**Biaxial strain in the (0001) plane required for a target mean nearest-neighbour distance in WSeS (P-6m2)**

This memo describes a search for the biaxial strain in the (0001) plane at which WSeS (P-6m2) has a mean nearest-neighbour distance of 2.460 Å, within 0.001 Å. Each run is a calculation with r2SCAN+D3(BJ) in GPAW. The available settings are limited to -1, -0.5, 0, +0.5 and +1 %, and no runs are possible between or beyond them.

The search begins at 0 %. The result is 2.467 Å.

The value so far is too high. Since stretching a crystal usually moves its atoms apart, the next run moves to −1 %, which gives 2.460 Å.

This meets the tolerance, and no further runs are needed.